## Screening crystals of space group P-43m for a given density of states near the Fermi level

The aim is to find, among 10 crystals of space group P-43m, one with a density of states near the Fermi level of 0.70 states/eV per atom (tolerance 0.03 states/eV per atom). Each candidate is calculated in turn with PBEsol in the unnamed plane-wave code.

Earlier calculations give the mean nearest-neighbour distance of each candidate:

| candidate | mean nearest-neighbour distance (Å) |
|---|---|
| Fe4N | 1.75 |
| Li3CrS4 | 2.23 |
| Mg3Pt3As4 | 2.54 |
| In3BN4 | 1.83 |
| BeCu3S4 | 2.13 |
| Ga4Sb3P | 2.50 |
| BeCu3Te4 | 2.44 |
| Sn7C | 2.49 |
| BeCu3O4 | 1.74 |
| Mg3Cu3As4 | 2.49 |

The choice is guided by earlier results for crystals of space group P-43m: where the mean nearest-neighbour distance is larger, the density of states near the Fermi level is mostly lower.

1. The search begins with BeCu3Te4, at 0.58 states/eV per atom.
2. Too low. Next is BeCu3S4, with the smaller mean nearest-neighbour distance of 2.13 Å, giving 0.54 states/eV per atom.
3. BeCu3S4 took the value further from the target despite its mean nearest-neighbour distance, so the rule of thumb has limits here. We continue. Since the value is too low, we pick In3BN4 with its smaller mean nearest-neighbour distance (1.83 Å) and obtain 0.04 states/eV per atom.
4. With In3BN4, the value went the wrong way, which shows that the mean nearest-neighbour distance is not the only factor. We go on. Since the value is too low, we pick BeCu3O4 with its smaller mean nearest-neighbour distance (1.74 Å) and obtain 0.69 states/eV per atom.

This lies close enough to the target of 0.70 states/eV per atom, which makes this crystal the answer.